## Screening crystals that contain carbon for a prescribed minimum direct gap

A crystal with a minimum direct gap of 2.8 eV within 0.2 eV is sought among 11 crystals that contain carbon. The calculations, performed one candidate at a time, employ PBEsol in GPAW 26.7.0. Prior to these calculations, all structures had been relaxed using PBE.

The following table gives the known mean atomic mass for all candidates.

| candidate | mean atomic mass (u) |
|---|---|
| Cs2CdFeC6N6 (Fm-3m) | 36.89 |
| CaCO3 (R-3c) | 20.02 |
| Si3Pb2C5 (Cm) | 55.87 |
| HfSi4C5 (Cm) | 35.09 |
| BaTeCNCl (P2_1/m) | 65.28 |
| Si3CO8 (Fmm2) | 18.69 |
| SiGeCO6 (P2) | 23.19 |
| TiSi2C3 (P6_3mc) | 23.34 |
| BaCNClO (P2_1/m) | 42.96 |
| NaYC2O6 (C2) | 23.19 |
| Si7GeC8 (P3m1) | 22.83 |

For crystals that contain carbon, prior data suggest that the mean atomic mass and the minimum direct gap move in opposite directions: a higher mean atomic mass mostly coincides with a smaller minimum direct gap. This relation is used to guide the search.

1. The first candidate is NaYC2O6, with a calculated minimum direct gap of 4.6 eV.
2. The value lies above the target. The next candidate, BaCNClO, has a higher mean atomic mass of 42.96 u and gives 5.2 eV.
3. The result for BaCNClO moved away from the target, contrary to the rule of thumb, indicating that the mean atomic mass is not the only factor. The search continues. With the result too high, BaTeCNCl is selected for its higher mean atomic mass (65.28 u). Its calculated value is 2.7 eV.

This identifies the crystal sought, and no further candidates need to be examined.